### Finding the biaxial strain in the (100) plane at which KNaHf4Bi2O12 (Pmm2) reaches a set density

Question: at which biaxial strain in the (100) plane does the density of KNaHf4Bi2O12 (Pmm2) reach 8.28 g/cm³, within 0.01 g/cm³? I answer it with PBEsol calculations in VASP. The settings available to me are -1, -0.5, 0, +0.5 and +1 %, and no others.

At 0 % the first run gives 8.31 g/cm³.

The last result is too high, and stretching a crystal usually lowers its density. I therefore chose +0.5 % as the next setting. Result: 8.26 g/cm³. No setting reaches 8.28 g/cm³ within the tolerance. The neighbouring settings 0 % and +0.5 % give results on either side of it, but neither is close enough. The closest is +0.5 %, at 8.26 g/cm³. A straight line between the two results reaches 8.28 g/cm³ at about +0.30 %.